**Screening crystals of space group R-3c by lattice parameter a**

There are 8 crystals of space group R-3c to choose from, and the one wanted has a lattice parameter a of 4.39 Å, to within 0.03 Å. Its lattice parameter a is found by calculations with vdW-DF-C09 in SIESTA, done for one candidate after another. For every candidate, the mean atomic mass is already available, as shown below.

\begin{tabular}{lr}
\hline
candidate & mean atomic mass (u) \\
\hline
LiNbO3 & 29.6 \\
AlBO3 & 17.2 \\
TaCuO3 & 58.5 \\
NbCuO3 & 40.9 \\
Al2O3 & 20.4 \\
CaCO3 & 20.0 \\
AlH3 & 7.5 \\
InF3 & 43.0 \\
\hline
\end{tabular}

Among crystals of space group R-3c, a higher mean atomic mass has mostly been found together with a larger lattice parameter a in earlier results, so this helped decide which candidate to try next.

The first calculation is for TaCuO3 and gives 5.21 Å. The value is too high. The next choice is therefore AlBO3, which has a lower mean atomic mass of 17.2 u, and its result is 4.50 Å. The last two results give a straight line. The target lies at a mean atomic mass of about 10.8 u. Of the candidates left, AlH3 is closest (7.5 u). It gives 4.38 Å. This matches the target of 4.39 Å within the tolerance, so the search among the crystals ends here.